Calculations with PW91 in FLEUR search 10 crystals with the rock-salt structure for a minimum direct gap of 2.4 eV, within 0.2 eV, one candidate at a time. All calculations start from structures that PBE had already relaxed.

For every candidate, the mean atomic mass is available beforehand and appears in the table below.

| candidate | mean atomic mass (u) |
|---|---|
| KBr | 59.50 |
| PbTe | 167.40 |
| CsCl | 84.18 |
| AlN | 20.49 |
| YN | 51.46 |
| MgO | 20.15 |
| CaS | 36.07 |
| KCl | 37.27 |
| KF | 29.05 |
| KI | 83.00 |

Among crystals with the rock-salt structure, a higher mean atomic mass mostly goes with a smaller minimum direct gap, as earlier results show. The search uses this to pick candidates.

1. The search starts with KF, whose minimum direct gap comes out at 6.0 eV.
2. The value lies above the target, and CsCl, with a higher mean atomic mass of 84.18 u, comes next. The calculation yields 4.9 eV.
3. To bring the result down, the next candidate is PbTe, whose mean atomic mass of 167.40 u is higher. It gives 0.8 eV.

No untried candidate has a mean atomic mass between 84.18 u and 167.40 u, the range in which the results so far and the guiding rule place the wanted crystal. The search therefore ends here, after three runs. It comes closest to the target of 2.4 eV with PbTe, at 0.8 eV.